## LuAuGe (P6_3mc): finding the pressure that gives the wanted density

To find the pressure at which the density of LuAuGe (P6_3mc) comes to 13.36 g/cm³, give or take 0.07 g/cm³, I did a series of r2SCAN runs in the unnamed code. Runs are possible at 0, 4, 8 and 12 GPa and at no other settings.

Starting at 0 GPa, I get 12.35 g/cm³. The result so far is too low. Since pressure raises the density, I moved to 8 GPa, which gives 13.19 g/cm³. I kept going the same way, to 12 GPa, and got 13.55 g/cm³. Between 8 GPa and 12 GPa there is no further setting to try, and neither result is close enough to 13.36 g/cm³. The nearer of the two is 8 GPa, at 13.19 g/cm³. If the result changed linearly between them, the target would be reached near 9.9 GPa.